CdO (rock salt): adjusting share of Cd replaced by Ca to reach a required Poisson's ratio

The task is to find the share of Cd replaced by Ca at which CdO (rock salt) has a Poisson's ratio of 0.343, to within 0.006. Calculations with PET-OMAD-S, run in UPET, are used for this. Runs can be carried out at 0, 25, 50, 75 and 100 %, and at no other setting.

At 75 %, the starting point, the result is 0.250. The value is too low. To learn which way it moves, a second run is made at 100 %, and the result is 0.218. A straight line through the last two runs reaches the target at about 2 %. The nearest available setting is 0 %, which gives 0.342. Since this value is within the tolerance, no further run is needed. In total, the search took three runs.